## Choice of strain along [100] under uniaxial stress to reach a specified minimum direct gap for Al3SbAs2 (Imm2)

For Al3SbAs2 (Imm2), the strain along [100] under uniaxial stress is sought at which the minimum direct gap equals 1.041 eV within 0.004 eV. The search uses PBEsol as implemented in VASP. It should be borne in mind that the workflow permits runs at 0, +0.8, +1.6 and +2.4 % alone.

Run one is made at +0.8 % and gives 1.013 eV. The value is too low. With only one point there is no indication of direction, so a second run follows at +1.6 %, giving 1.040 eV. That lies within tolerance of the target of 1.041 eV, and the search stops after two runs.